# The density of Ru (hcp) as a function of the biaxial strain in the (10-10) plane

At which biaxial strain in the (10-10) plane does the density of Ru (hcp) reach 12.1 g/cm³, within 0.1 g/cm³? We answer this with a series of EAM calculations in LAMMPS. Only the settings -3, -1.5, 0, +1.5 and +3 % were available for the calculations, and any answer must be drawn from them.

The first run, at −1.5 %, gives 12.5 g/cm³. The value so far was too high. Because stretching a crystal usually lowers its density, the next run used +1.5 %, which gave 11.9 g/cm³. The straight line through the two latest points crosses the target at about +0.5 %, and the nearest available setting, 0 %, yields 12.4 g/cm³. Neither 0 % nor +1.5 % meets the target within the tolerance, even though these neighbouring settings give results on either side of 12.1 g/cm³. The smaller deviation belongs to +1.5 %, which gives 11.9 g/cm³, while a straight line between the two results reaches the target near +0.9 %.